Finding the biaxial strain in the (010) plane at which Sc2AlInN4 (P2/m) attains a chosen density

At what biaxial strain in the (010) plane does Sc2AlInN4 (P2/m) reach a density of 5.360 g/cm³, within 0.020 g/cm³? I addressed this with a series of PBE calculations in VASP 6.6.1. Calculations can be carried out only at the following settings: -3, -2, -1 and 0 %.

The initial calculation at -3 % resulted in 5.571 g/cm³. Given that stretching a crystal usually lowers its density, and that the value so far was too high, the appropriate next setting was -2 %. At this setting I found 5.491 g/cm³.

The last two runs, joined by a straight line, point to about -0.4 %. At 0 %, the closest available setting, I obtained 5.332 g/cm³. The runs at -2 % and 0 % fall on either side of the target. I therefore tried -1 %, in between, and found 5.412 g/cm³. Neither -1 % nor 0 % brought the result within the tolerance, although these adjacent settings bracket the target of 5.360 g/cm³. The best of the two is 0 %, at 5.332 g/cm³. By linear interpolation, the target would be met at approximately -0.4 %.